### Searching over the biaxial strain in the (0001) plane for a target in-plane stress in CoRh (R-3m)

Using the chgnet package with CHGNet 0.3.0, we search for the biaxial strain in the (0001) plane at which the in-plane stress of CoRh (R-3m) equals -14.21 GPa within 1.00 GPa. Calculations can only be run at the following settings: -3, -1.5, +1.5 and +3 %.

A first run at -1.5 % yields -6.22 GPa.

The current value is too high, and more stretching needs more tensile stress. This points towards -3 %, where the result is -14.78 GPa. The target of -14.21 GPa is met within the tolerance, and the search ends here.